This entry searches 8 crystals of space group C2/m for one with a minimum direct gap of 1.7 eV, within 0.1 eV. Each candidate is calculated in turn with PBEsol in GPAW 26.7.0. Each crystal structure had first been relaxed with PBE, and these calculations build on that.

The table below gives the known mean atomic mass for each candidate.

<table>
<tr><th>candidate</th><th>mean atomic mass (u)</th></tr>
<tr><td>TiO2</td><td>26.6</td></tr>
<tr><td>Na3Li2Cl5</td><td>26.0</td></tr>
<tr><td>Li2Al3CuO6</td><td>21.2</td></tr>
<tr><td>Ga2In2SiO8</td><td>40.4</td></tr>
<tr><td>NaLi3C2O6</td><td>13.7</td></tr>
<tr><td>Hf2In2O7</td><td>63.5</td></tr>
<tr><td>Na3In2Cl5</td><td>47.6</td></tr>
<tr><td>Li2Al3AuO6</td><td>32.3</td></tr>
</table>

The choice here is guided by earlier results for crystals of space group C2/m, where a higher mean atomic mass has mostly come with a smaller minimum direct gap.

The first crystal calculated is TiO2. Its minimum direct gap is 2.9 eV. Too high. Moving to a higher mean atomic mass, the next choice is Ga2In2SiO8 (40.4 u), which yields 1.5 eV. That is too low, so the next candidate has a lower mean atomic mass: Li2Al3AuO6, with 32.3 u. It gives 2.5 eV. Here the search comes to an end. Going by the rule that guided it and the results in hand, the crystal being sought would have a mean atomic mass between 32.3 u and 40.4 u. None of the candidates still untried falls there. For reference, the closest result was 1.5 eV, obtained for Ga2In2SiO8.